**Choice of a crystal with a prescribed volume per atom from crystals that contain germanium**

Which of 9 crystals that contain germanium comes to a volume per atom of 22.3 Å³, within 0.1 Å³? Calculations with Tersoff in LAMMPS 22 Jul 2025, made one candidate at a time, answer this. The mean atomic mass of each candidate is already known and is listed below.

```
candidate      mean atomic mass (u)
Si7Ge (I-42m)                    34
SiGe7 (P3m1)                     67
Si5Ge3 (Pmm2)                    45
Si9Ge (I-4)                      33
Si5Ge3 (P1)                      45
Si9Ge5 (R3m)                     44
Si5Ge9 (R3m)                     57
SiGe9 (I-4m2)                    68
Si3Ge2 (Imm2)                    46
```

In earlier results for crystals that contain germanium, those with a higher mean atomic mass mostly had a larger volume per atom. I relied on this when choosing the next candidate.

A first calculation for Si5Ge3 (P1) gave 19.3 Å³. To bring the value up, I chose SiGe9, whose mean atomic mass is higher at 68 u. Its result was 22.3 Å³. Its value matches the target of 22.3 Å³ within the tolerance, so this is the crystal I was looking for.